### Finding the biaxial strain in the (100) plane that gives RbLaTiO4 (I4mm) a wanted mean nearest-neighbour distance

For RbLaTiO4 (I4mm) I look for the biaxial strain in the (100) plane that brings the mean nearest-neighbour distance to 2.1973 Å within 0.0007 Å. The runs are CHGNet 0.3.0 calculations done in the chgnet package. I can only run calculations at the following settings: -2.4, -1.6, -0.8 and 0 %.

A first calculation at -0.8 % yields 2.2025 Å.

The value so far is too high. Since stretching a crystal usually moves its atoms apart, I move to -1.6 %, which gives 2.1976 Å.

The result falls inside the tolerance, and I stop the search at this point.